**Mean nearest-neighbour distance of MgZn2CdO4 (P3m1) as a function of biaxial strain in the (11-20) plane**

Which biaxial strain in the (11-20) plane gives MgZn2CdO4 (P3m1) a mean nearest-neighbour distance of 2.0297 Å, to within 0.0010 Å? Calculations with SevenNet-l3i5 in SevenNet 0.13.0 are used to find out. Consider only 0, +0.75, +1.5 and +2.25 %, since runs at any other setting are not possible here.

We begin at 0 % and obtain 2.0166 Å.
The current result is too low. It is known that stretching a crystal usually moves its atoms apart. The search therefore moves to +0.75 %, which gives 2.0215 Å.
A straight line through the last two runs reaches the target at about +2.01 %. The nearest available setting is +2.25 %, which gives 2.0333 Å.
Drawing a straight line through the last two results puts the target near +1.79 %. The closest setting available is +1.5 %. It gives 2.0271 Å.
Result. Between +1.5 % and +2.25 % there is no further setting, and the target 2.0297 Å lies between their results. Neither is within the tolerance. The best available choice is +1.5 %, which gives 2.0271 Å. Interpolating linearly, the target corresponds to about +1.81 %.